## HfTiPb2O6 (Pmm2): finding the biaxial strain in the (001) plane that gives a target mean nearest-neighbour distance

At which biaxial strain in the (001) plane does the mean nearest-neighbour distance of HfTiPb2O6 (Pmm2) come to 2.0556 Å, within 0.0009 Å? We answered this with PBE calculations in CP2K. Only -1, -0.5, 0, +0.5 and +1 % are available as settings for the runs.

The first run, at 0 %, gives 2.0511 Å. The current result is too low. Because stretching a crystal usually moves its atoms apart, the search moved to +1 %, which gave 2.0592 Å.

A straight line through the last two runs points to about +0.56 %. The run at +0.5 %, the nearest setting, gives 2.0553 Å. This meets the target within the tolerance. The search required three runs.

We list the runs in the table below. They appear in the order in which they were made.

| strain (%) | mean nearest-neighbour distance (Å) |
|---|---|
| 0 | 2.0511 |
| 1 | 2.0592 |
| 0.5 | 2.0553 |